**Finding the number of layers that gives GaS (P6_3/mmc) a target band gap**

For GaS (P6_3/mmc), find the number of layers that gives a band gap of 1.759 eV, within 0.040 eV. Method PBEsol+D3, program SIESTA. Before these runs, each structure was relaxed with PBE+D3(BJ). Choice of setting is restricted to 1, 2, 3 and 4 layers.

The first setting, 3 layers, gives 1.843 eV. Above target, direction unknown. Second run at 2 layers: 2.054 eV. The last step moved away from the target, so 4 layers, on the other side, is tried. It gives 1.734 eV. This lies within tolerance. No further runs are needed.